At which biaxial strain in the (001) plane does the band gap of Ti2SnPb3O9 (P4mm) reach 1.473 eV, within 0.008 eV? Calculations with PBEsol in VASP answer this. Only the settings -2.4, -1.6, -0.8 and 0 % are available for calculation.

We start at 0 % and obtain 1.624 eV. No setting lies past the first one, and that first run gives a value that is too high. The search therefore turns to the remaining side and tries -1.6 %, which produces 1.608 eV. We continue in the same direction to -2.4 % and obtain 1.473 eV. This result lies close enough to the target of 1.473 eV, and the search ends after three runs.